The task is to find the biaxial strain in the (001) plane that brings the volume per atom of Si5GeN8 (Cc) to 10.98 Å³ within 0.02 Å³. To this end, calculations were performed with PBEsol in VASP. The available settings are limited to -1, 0, +1 and +2 %, and calculations at intermediate values are not possible.

The initial run was made at 0 % and produced 10.81 Å³.

It is established that stretching a crystal usually gives it more volume. Given that the value so far is too low, the next setting to examine is +2 %, and its result is 11.12 Å³.

A straight line through the last two runs reaches the target at about +1.1 %. The nearest available setting is +1 %, which gave 10.97 Å³.

The tolerance is met, and the search is accordingly closed.